**Screening crystals of space group Cmmm for a target linear thermal expansion coefficient at 300 K**

Which of 10 crystals of space group Cmmm has a linear thermal expansion coefficient at 300 K of 4.66 ×10⁻⁶/K, within 0.30 ×10⁻⁶/K? The linear thermal expansion coefficient at 300 K is calculated with PET-OMAD-S in UPET, one candidate at a time.

For each candidate the bulk modulus is already known from earlier calculations:

```
candidate,bulk modulus (GPa)
NbAl,144
VMo,217
NbMo,202
TaW3,262
SrCaCu4Si4,88
TaMo,218
ScHfNi4Si4,162
TaNbAl6,121
TiMo,170
Si3GeO8,269
```

For crystals of space group Cmmm, earlier results show that bulk modulus and linear thermal expansion coefficient at 300 K mostly move in opposite directions: a higher bulk modulus usually means a smaller linear thermal expansion coefficient at 300 K. The choice follows from this.

The search starts with TaW3, which gives 5.14 ×10⁻⁶/K.

The value exceeds the target, which points to a crystal with a higher bulk modulus. Si3GeO8 has 269 GPa, and its calculation gives 4.57 ×10⁻⁶/K.

Since this result lies within the tolerance, this crystal is the one sought.